Target: a formation energy of -1.7494 eV/atom, within 0.0900 eV/atom. Candidates: 14 crystals that contain bismuth. Each is calculated in turn with PBEsol in VASP 6.6.1. The candidates and their known mean atomic masses are as follows.

```
candidate	structure	mean atomic mass (u)
SnPbBi2O6	R-3	84.0
Y2BiSb3Br2O8	I4mm	65.0
Sr2TaBiO6	Amm2	66.1
TlBiTeSe	C2/m	155.0
SiPbBi2	R3m	163.3
Sc2Ga3BiN6	P3m1	49.3
TiMn2BiO6	R3	46.3
Nb12Bi3Sb	Fm-3	116.5
Al3InBi3As	Cm	112.2
ScFe2BiO6	P4/mmm	46.2
BiAsSe4	I4_1/a	100.0
Lu3NiPt2Bi3	Imm2	177.9
VBi2SbO8	I-4	59.9
NaBiTe2	P4/mmm	121.8
```

For crystals that contain bismuth, earlier results link the mean atomic mass to the formation energy. A higher mean atomic mass mostly means a higher formation energy. Candidates are chosen accordingly.

1. The first calculation is for TlBiTeSe. The result is -0.3430 eV/atom.
2. Since the value is too high, SnPbBi2O6 follows. Its mean atomic mass of 84.0 u is lower. The calculation gives -1.3441 eV/atom.
3. A linear estimate from the last two results gives a mean atomic mass of about 55.3 u. The closest remaining candidate is VBi2SbO8, with 59.9 u. Its result is -1.6971 eV/atom.

Its value meets the target of -1.7494 eV/atom within the tolerance. The search stops with this crystal.